The goal is a crystal with a shear modulus of 127.66 GPa, within 3.00 GPa, from among 12 crystals that contain aluminium. Each candidate is computed separately using r2SCAN in the unnamed code.

The volume per atom of each candidate is known from earlier calculations and is listed below.

| candidate | volume per atom (Å³) |
|---|---|
| AlGaAsP (I2_12_12_1) | 21.6 |
| AlGaO3 (R32) | 9.1 |
| Y3AlN4 (Pm) | 15.7 |
| Al6SbAs4P (Cm) | 23.5 |
| TiAlC2 (P4/mmm) | 10.0 |
| Hf3AlN (Cmcm) | 16.6 |
| AlCuAg (half-Heusler) | 16.8 |
| Al3CoCu (P3m1) | 13.9 |
| Al4NiIr2Ru (Pmmm) | 13.0 |
| Al2GaIn3N6 (P31m) | 13.1 |
| ZrAl2O5 (Cmcm) | 11.1 |
| AlCuPt (P3m1) | 14.0 |

For crystals that contain aluminium, earlier results indicate that the shear modulus is mostly lower where the volume per atom is larger. This serves as a guide. The first candidate is AlCuPt. Its shear modulus comes out as 57.58 GPa. A value below the target calls for a smaller volume per atom. The choice is AlGaO3, whose volume per atom is 9.1 Å³, and its result is 129.22 GPa. This is the crystal sought. The search ends after two runs.